The search covers 10 crystals of space group P31m, looking for a band gap of 3.15 eV give or take 0.20 eV. Each candidate is calculated in turn, with PBE0@PBE in GPAW 26.7.0. Geometries come from an earlier relaxation with r2SCAN.

Each candidate's mean atomic mass is known beforehand. The values are as follows.

```
candidate    mean atomic mass (u)
MgZn2Cd3O6                   49.0
LuY3Al2O9                    42.6
Lu2Y3AlO9                    52.5
Ca6Bi3Br2Cl                  88.6
Ca6P3Br2Cl                   44.1
Ca6As3Br2Cl                  55.0
AlIn5N6                      57.1
Si6GeC5                      25.1
Mg3Zn2CdTe6                  90.1
Ca6Sb3Br2Cl                  66.8
```

Earlier results suggest a rule for crystals of space group P31m. Those with a higher mean atomic mass mostly show a smaller band gap, and the next candidate is picked accordingly. The first candidate is Ca6Sb3Br2Cl, with a band gap of 2.69 eV. Too low. The next candidate should have a lower mean atomic mass, so AlIn5N6 (57.1 u) is tried. It gives 1.80 eV. The result for AlIn5N6 moved away from the target, against the rule of thumb. So mean atomic mass is not all that counts. The search continues. Since the value is too low, LuY3Al2O9 is chosen for its lower mean atomic mass of 42.6 u. Its result is 6.39 eV. A straight line through the last two results puts the target at a mean atomic mass of about 52.8 u. Of those left, Lu2Y3AlO9 comes nearest (52.5 u) and gives 6.85 eV. Against the rule of thumb, Lu2Y3AlO9 ends up further from the target. Clearly mean atomic mass is not the only factor. The search goes on. Since the value is too high, Ca6As3Br2Cl is chosen for its higher mean atomic mass of 55.0 u. Its result is 3.10 eV. That result meets the target of 3.15 eV, and the search stops after five runs.